### Screening crystals that contain strontium for a target refractive index

Among 12 crystals that contain strontium, one with a refractive index of 2.121, within 0.020, is sought. Calculations with r2SCAN in the unnamed plane-wave code are run one candidate at a time. For each candidate, earlier calculations provide the minimum direct gap. These values are given in the table.

| candidate | minimum direct gap (eV) |
|---|---|
| SrTiO3 (R-3) | 4.144 |
| SrTi2PbO6 (Pmm2) | 2.617 |
| SrS (rock salt) | 3.396 |
| SrTiO3 (cubic perovskite) | 2.628 |
| SrTiO3 (R3c) | 2.476 |
| SrMg2O3 (Immm) | 4.093 |
| BaSr3O4 (Pm-3m) | 2.932 |
| SrCaO2 (P4/mmm) | 3.859 |
| Sr2ZnWO6 (I4/m) | 3.651 |
| Ba3SrO4 (Pm-3m) | 2.509 |
| Sr2ScNbO6 (Fm-3m) | 3.273 |
| Sr2SiO4 (I4/mmm) | 5.178 |

We choose candidates using a trend in earlier results for crystals that contain strontium. In these, the refractive index is mostly lower when the minimum direct gap is larger. The first candidate is SrTi2PbO6. Its refractive index comes out at 2.408. The value exceeds the target. SrCaO2, whose minimum direct gap is larger at 3.859 eV, is calculated next. It gives 1.879. Joining the last two results by a straight line points to a minimum direct gap near 3.291 eV. Sr2ScNbO6 is nearest among those left, with 3.273 eV, and gives 2.118. The value fits the target within the tolerance. The search ends after three runs.